The aim is to identify the strain along [0001] under uniaxial stress for which the mean nearest-neighbour distance of Ti2TaWN4 (P3m1) equals 2.1803 Å to within 0.0006 Å. This is addressed by calculations with the chgnet package at the CHGNet 0.3.0 level. Runs can be carried out at 0, +0.8, +1.6 and +2.4 % and at no other settings.

Starting at 0 %, the calculation yields 2.1728 Å. It is known that stretching a crystal usually moves its atoms apart. With the value so far too low, +0.8 % was therefore calculated next, giving 2.1770 Å. A linear estimate from the last two runs places the target at about +1.43 %. The calculation is therefore performed at +1.6 %, the closest available setting, and yields 2.1806 Å. Since the deviation from 2.1803 Å is within the tolerance, this setting was accepted and the search was terminated after three runs.

In the following table, every run described above is reported in the order of execution.

```
strain (%),mean nearest-neighbour distance (Å)
0,2.1728
0.8,2.1770
1.6,2.1806
```